Worked example: searching crystals of space group P-6m2 that contain chlorine for a given volume per atom

We are given 10 crystals of space group P-6m2 that contain chlorine and need one with a volume per atom of 32.060 Å³, to within 0.800 Å³. Candidates are calculated one by one using MACE-MPA-0 in MACE.

For every candidate, the mean atomic mass is known in advance:

\begin{tabular}{lr}
\hline
candidate & mean atomic mass (u) \\
\hline
NaSr2AsCl2 & 57.34 \\
Cs3ICl2 & 99.42 \\
Li3BrCl2 & 28.60 \\
Mn2PCl & 44.08 \\
CsRbMg2Cl6 & 47.97 \\
K3ICl2 & 52.52 \\
K3BrCl2 & 44.68 \\
Tl3ICl2 & 135.16 \\
CaCdAsCl & 65.72 \\
KSr2AsCl2 & 60.03 \\
\hline
\end{tabular}

For crystals of space group P-6m2 that contain chlorine, a higher mean atomic mass mostly goes with a larger volume per atom, as earlier results show. We use this to choose. For Li3BrCl2, the first candidate, the result is 18.947 Å³. To bring the value up, the next candidate has a higher mean atomic mass: KSr2AsCl2 (60.03 u). It returns 32.221 Å³. That result matches the target of 32.060 Å³, and the search stops after two runs.